### A crystal with a chosen band gap from among crystals that contain nitrogen

Among 9 crystals that contain nitrogen, we look for a band gap of 0.680 eV, allowing 0.070 eV. Candidates are calculated one after another with r2SCAN in VASP. The table below gives the known mean atomic mass of every candidate.

\begin{tabular}{lr}
\hline
candidate & mean atomic mass (u) \\
\hline
TaVN2 (P-3m1) & 65 \\
AlNO4 (I-4) & 17 \\
ZrTa5CN5 (P3m1) & 90 \\
LaNiBN (P4/nmm) & 56 \\
LaGeNO2 (I2\_12\_12\_1) & 52 \\
Sc3Al2N5 (I4/mmm) & 26 \\
Au3N (ReO3 type) & 151 \\
Sc3Si2N3O4 (I-4m2) & 25 \\
AlGaPN (Pmc2\_1) & 35 \\
\hline
\end{tabular}

Among crystals that contain nitrogen, a higher mean atomic mass has mostly gone with a smaller band gap in earlier results. We use this to pick candidates.

1. The first candidate is Sc3Si2N3O4, with a band gap of 1.802 eV.
2. To bring the value down, the search moves to a higher mean atomic mass and takes LaGeNO2 (52 u), which gives 0.430 eV.
3. The result is below the target. Next is AlGaPN, with a lower mean atomic mass of 35 u, giving 0.577 eV.
4. A straight line through the last two results puts the target at a mean atomic mass of about 23 u. The closest remaining candidate is Sc3Al2N5 (26 u), which gives 0.697 eV.

This crystal fits the search, and no further candidates need to be checked.